For GeC (P6_3mc), I look for the strain along [0001] under uniaxial stress at which the electronic permittivity comes to 7.389, within 0.008, using r2SCAN+D3(BJ)-ATM in the unnamed code. Keep in mind that the setup allows -4.5, -3, -1.5 and 0 % and nothing else.

Starting at 0 %, I get a value of 7.542. The first run was made at an extreme of the available settings, and the value obtained was too high. Only the settings on one side therefore remain, and -3 % is taken next. It gives 7.421. Since the last step goes the right way without getting there, I try -4.5 %, further on, and get 7.389. This lies within the tolerance, so I stop the search.

For reference, this table collects every run from the text above, in the order in which I ran them.

\begin{tabular}{lr}
\hline
strain (\%) & electronic relative permittivity \\
\hline
0 & 7.542 \\
-3 & 7.421 \\
-4.5 & 7.389 \\
\hline
\end{tabular}